Which pressure gives TaRuPb2O6 (P4/mmm) a density of 10.88 g/cm³, within 0.04 g/cm³? This is found by calculation, with TPSS in VASP. Calculations are limited to 0, 5, 10 and 15 GPa.

The first run, at 0 GPa, gives 10.15 g/cm³. The value so far is too low. Since pressure raises the density, the next setting is 10 GPa, on the side this points to. It gives 10.64 g/cm³. A straight line through the last two runs reaches the target at about 14.9 GPa. The nearest available setting, 15 GPa, gives 10.86 g/cm³. That meets the target of 10.88 g/cm³ within the tolerance, so no further runs are needed.